Which biaxial strain in the (001) plane gives Ni4Pt4Si7Ge (Pm) a mean nearest-neighbour distance of 2.3288 Å within 0.0008 Å? Runs with PBEsol in SIESTA answer this. The available settings are limited to -3.6, -2.4, -1.2 and 0 %.

At 0 % the value is 2.3352 Å.

It is known that stretching a crystal usually moves its atoms apart. With the value too high, this favours -1.2 %, which gives 2.3340 Å.

Right direction, not far enough. Next -2.4 %: 2.3292 Å.

The search is complete after three runs, as this result lies within tolerance.